## Finding the biaxial strain in the (001) plane that sets the volume per atom of K2CuAuO4 (Amm2)

This search finds the biaxial strain in the (001) plane for which the volume per atom of K2CuAuO4 (Amm2) equals 18.68 Å³ within 0.05 Å³. Calculations: PBEsol, Quantum ESPRESSO 7.5. The available settings are -2, -1, 0, +1 and +2 %. No other settings can be run.

Starting at +1 % yields 18.47 Å³.

Because stretching a crystal usually gives it more volume, a result that is too low calls for a move toward +2 %. That run gives 18.71 Å³. The result meets the tolerance. We stop here.